Finding the biaxial strain in the (0001) plane that gives MgZnO2 (R-3m) a set minimum direct gap

At which biaxial strain in the (0001) plane does MgZnO2 (R-3m) reach a minimum direct gap of 3.97 eV, within 0.01 eV? r2SCAN calculations in VASP answer this. The geometries come from an earlier relaxation with LDA. The calculations can be run at -1.5, -1, -0.5 and 0 % and at no other setting.

A first run at -1.5 % yields 4.04 eV. With the extreme setting the value is too high, which leaves settings on one side only. -0.5 % comes next and gives 3.97 eV. This lies within the tolerance. Done after two runs.